## The minimum direct gap of crystals of space group P4/mbm and the search for a specified value

Which of 11 crystals of space group P4/mbm has a minimum direct gap of 0.926 eV, to within 0.100 eV? To answer this, candidates are calculated one after another with PBEsol in Quantum ESPRESSO. The table below lists the formation energy of the candidates, taken from earlier calculations.

| candidate | formation energy (eV/atom) |
|---|---|
| Cs2ClF | -2.30 |
| LiNbO3 | -2.55 |
| SrTiO3 | -3.28 |
| NaSbO3 | -1.54 |
| NaNbO3 | -2.57 |
| BaSe3 | -1.04 |
| Cs2BrF | -2.24 |
| Sr2GaSbO6 | -2.29 |
| SrZrO3 | -3.38 |
| WSe3 | 0.12 |
| SrHfO3 | -3.47 |

For crystals of space group P4/mbm, earlier results indicate that the minimum direct gap is mostly smaller where the formation energy is higher. This trend is used to choose the next candidate.

The first candidate is Cs2ClF, with a calculated minimum direct gap of 4.786 eV. This is too high, so a crystal with a higher formation energy is taken next. The choice is BaSe3, with a formation energy of -1.04 eV/atom, and it gives 1.005 eV. Accordingly, this is the crystal sought, and the search is concluded.